The question for this entry: at which pressure does the minimum optical phonon frequency of TiCu (P4/nmm) reach 186.3 cm⁻¹, within 0.9 cm⁻¹? We answer it with PBE calculations in VASP. Only 0, 2, 4, 6 and 8 GPa are available as settings for a run.

We start at 0 GPa and get 172.0 cm⁻¹. Because the first run already used an extreme setting and its value was too low, the search can only move in one direction. We tried 4 GPa next, which gives 181.3 cm⁻¹. From the last two runs, a straight line predicts the target at roughly 6.2 GPa. The nearest setting on offer is 6 GPa. It yields 185.7 cm⁻¹. This is close enough to the target of 186.3 cm⁻¹, and the search stops after three runs.